## A target volume per atom among crystals of space group P4/mmm that contain oxygen

We search 10 crystals of space group P4/mmm that contain oxygen for a volume per atom of 11.5 Å³, within 0.4 Å³. Candidates are calculated one by one with SevenNet-l3i5 in SevenNet. The candidates and their known mean atomic mass are as follows.

| candidate | mean atomic mass (u) |
|---|---|
| MgCdO2 | 42 |
| RbNb4O5F | 51 |
| SrTi2SnO6 | 40 |
| KNb4O5F | 46 |
| Ca6GeSnO2 | 46 |
| NaNb4O5F | 45 |
| NaScTi2O6 | 26 |
| Sr6SiGeO2 | 66 |
| RbRu2BiO6 | 59 |
| CsInSn2O6 | 58 |

A guide for crystals of space group P4/mmm that contain oxygen: when the mean atomic mass is higher, the volume per atom is mostly larger. Earlier results show this. RbNb4O5F is tried first. Its volume per atom is 13.9 Å³. That is too high. So we take a crystal with a lower mean atomic mass: NaNb4O5F, at 45 u. It gives 13.5 Å³. We need to come down, so we choose SrTi2SnO6, whose mean atomic mass is lower, at 40 u. This gives 12.3 Å³. The result exceeds the target, so a lower mean atomic mass is needed. NaScTi2O6 has 26 u and gives 11.4 Å³. The target was 11.5 Å³, and this crystal meets it. We stop after four runs.